Using PBE in VASP 6.6.1, runs at several settings of strain along a shortest lattice vector under uniaxial stress are made until the maximum zone-centre phonon frequency without LO shift of WS2 (single layer) lies within 0.40 cm⁻¹ of 420.06 cm⁻¹. Only the following settings are available: 0, +1.5, +3 and +4.5 %.

To begin, 0 % is tried, giving 425.83 cm⁻¹.

At the outermost setting the value was already too high. The remaining settings therefore all lie on one side, and +1.5 % comes next, giving 422.99 cm⁻¹.

Next comes +3 %, the available setting nearest to +3.0 %, where a straight line through the last two runs reaches the target. It gives 420.21 cm⁻¹.

Here the result meets the target of 420.06 cm⁻¹ within the tolerance, and the search is finished.